### Adjusting the volume per atom of ZnS (zinc blende) by biaxial strain in the (111) plane

The question for ZnS (zinc blende) is at which biaxial strain in the (111) plane its volume per atom reaches 18.81 Å³, within 0.03 Å³. We answer it with LDA calculations in CP2K 2026.2. It is worth keeping in mind that the runs are limited to a fixed set of settings, namely -1, -0.5, 0, +0.5 and +1 %.

The search begins at −1 %, where the value is 18.46 Å³. Our current result is too low. We know from physics that stretching a crystal usually gives it more volume. This points to 0 % as the next setting, and the calculation gives 18.71 Å³. The linear estimate from the last two runs is about +0.40 %. The nearest available setting is +0.5 %, and there the value is 18.83 Å³. With this value inside the tolerance, the search is complete after three runs.